# Finding the pressure that gives Ba2SnO4 (I4/mmm) a target isotopically pure lattice thermal conductivity at 300 K

To find the pressure at which Ba2SnO4 (I4/mmm) has an isotopically pure lattice thermal conductivity at 300 K of 7.58 W/(m K) (within 0.09 W/(m K)), I ran a series of PET-MAD-S 1.6 calculations in UPET. It should be said that the calculations are restricted to 0, 1.5, 3 and 4.5 GPa.

At 0 GPa, the calculation gives 6.37 W/(m K). With the first run at the end of the available range giving a value that is too low, all remaining settings lie on one side of it. Of these, 1.5 GPa is tried next and gives 7.01 W/(m K). Drawing a straight line through the two most recent points puts the target near 2.8 GPa, so the next run is at 3 GPa, the closest setting available, and it yields 7.53 W/(m K). That is close enough to the target of 7.58 W/(m K), and the search concludes after three runs.